The search here runs through 13 crystals that contain nickel, looking for an elastic constant C12 of 142.5 GPa within 5.0 GPa. Each candidate is calculated in turn with PET-OMat-S, using UPET.

For every candidate, the volume per atom is known from previous calculations:

| candidate | structure | volume per atom (Å³) |
|---|---|---|
| CaNi2 | cubic Laves | 15.4 |
| NiAgAsBr | R3m | 20.2 |
| In3Co2Ni | P-3m1 | 15.4 |
| NiSi | CsCl type | 11.2 |
| CoNiPd2 | P3m1 | 13.3 |
| Ni4GeS8 | F-43m | 17.5 |
| MnFeNi6 | Fm-3m | 11.2 |
| Ti2TaAl11Ni2 | P4mm | 15.0 |
| Ni7Pd2Sn3 | P3m1 | 13.9 |
| MnNi2Sn | Heusler | 13.8 |
| VNiSi4 | R-3m | 14.2 |
| MnCo4Ni3 | P-4m2 | 11.0 |
| NiIrSi4 | R-3m | 14.5 |

Among crystals that contain nickel, a larger volume per atom has mostly gone together with a lower elastic constant C12 in earlier results, and that pattern guides the search.

The search starts with NiIrSi4, which gives 131.6 GPa.

Below the target, then. Next in line is Ni7Pd2Sn3, chosen for its smaller volume per atom of 13.9 Å³, and it gives 133.5 GPa.

To bring the value up, a crystal with a smaller volume per atom is chosen: CoNiPd2, at 13.3 Å³. It gives 139.6 GPa.

This is the crystal the search was looking for, found after three runs.